Density as a selection criterion for crystals of space group R-3m

A density of 1.746 g/cm³, within 0.300 g/cm³, is the target of this search among 12 crystals of space group R-3m. For each candidate, the density is obtained from a separate vdW-DF-cx calculation in SIESTA 5.4.2. The mean atomic mass of each candidate is already known and is listed in the following table.

| candidate | mean atomic mass (u) |
|---|---|
| Pb2TeSe | 155.2 |
| Sb2S3 | 67.9 |
| Sn5Te2S3 | 94.5 |
| In2Te3 | 122.5 |
| Zr2HfTa2N5 | 79.3 |
| Hf3TiN4 | 79.9 |
| CaLi4ZnSn2 | 46.3 |
| NiCl2 | 43.2 |
| Ge2TeSe | 88.0 |
| PbSnS2 | 97.5 |
| HgZnTe2 | 130.3 |
| Ca2P | 37.0 |

Candidates are selected using a trend found in earlier results for crystals of space group R-3m: those with a higher mean atomic mass mostly have a higher density. The search starts with Hf3TiN4, which gives 11.977 g/cm³. The last result exceeds the target. A candidate with a lower mean atomic mass is therefore calculated: Ca2P (37.0 u), which yields 1.873 g/cm³. The search is complete after two runs: Ca2P gives 1.873 g/cm³, which meets the target of 1.746 g/cm³.